# Finding the share of Pd replaced by Pt that gives ScPdSb (half-Heusler) a chosen shear modulus

Our task is to find the share of Pd replaced by Pt at which ScPdSb (half-Heusler) has a shear modulus of 55.4 GPa, within 0.5 GPa. Calculations with r2SCAN, run in the unnamed plane-wave code, will answer it. We can carry out runs at 0, 25, 50, 75 and 100 % and at no other settings.

We begin at 75 % and obtain 57.8 GPa.

We are above the target, and one run cannot show the way. A second run, at 50 %, gives 55.3 GPa.

The search is finished, since this value is close enough to 55.4 GPa. It took two runs.